Using r2SCAN+D3(BJ) in VASP 6.6.1, we searched for the biaxial strain in the (0001) plane giving a maximum zone-centre phonon frequency without LO shift of 298.79 cm⁻¹ for Ga2TeSe (P6_3mc), to within 0.50 cm⁻¹. Only the settings -1.6, -0.8, 0, +0.8 and +1.6 % were accessible to the calculations.

The first run, at −0.8 %, gave 303.12 cm⁻¹. The value was above the target, and the direction was not yet known, so we tried −1.6 % next. This gave 303.68 cm⁻¹. Since the step had gone in the wrong direction, we tried 0 % on the other side and obtained 298.65 cm⁻¹. That result lay close enough to the target of 298.79 cm⁻¹, so no further runs were made.